# Matching a given density among crystals of space group P-4m2 that contain phosphorus

This section searches 13 crystals of space group P-4m2 that contain phosphorus for one whose density is 5.1 g/cm³, within 0.1 g/cm³. Each candidate is calculated separately with PBEsol in the unnamed code.

The candidates and their known mean atomic mass are listed below.

| candidate | mean atomic mass (u) |
|---|---|
| InBP2 | 46.89 |
| AlGa2AsP4 | 45.66 |
| Al3CuP2S2 | 33.82 |
| AlGaIn2P4 | 56.28 |
| ZrTiCo2P2 | 53.15 |
| Ga3AsP2 | 57.67 |
| ZnGeP2 | 49.99 |
| Al3GaIn2P6 | 47.18 |
| In2SbP | 95.59 |
| GaBP2 | 35.62 |
| Ga3CuP2Se2 | 61.58 |
| Al3AsP2 | 36.30 |
| Al2GaInP4 | 45.30 |

The choice was guided by a trend found in earlier results for crystals of space group P-4m2 that contain phosphorus: where the mean atomic mass is higher, the density is mostly higher as well.

For the first candidate, Al2GaInP4, the density comes out as 3.5 g/cm³. The result lies below the target, so Ga3AsP2, whose mean atomic mass is higher at 57.67 u, is calculated next. It yields 4.6 g/cm³. A straight line through the last two results puts the target at a mean atomic mass of about 63.29 u. Of the remaining candidates, Ga3CuP2Se2 comes nearest, with 61.58 u, and gives 4.9 g/cm³. To raise the result, a candidate with a higher mean atomic mass is selected: In2SbP (95.59 u), giving 5.3 g/cm³. The search ended without a result. On the evidence of the computed values and the rule that guided the selection, the sought crystal would have a mean atomic mass between 61.58 u and 95.59 u, but none of the remaining untried candidates falls within that range. The closest value obtained was that of Ga3CuP2Se2, at 4.9 g/cm³.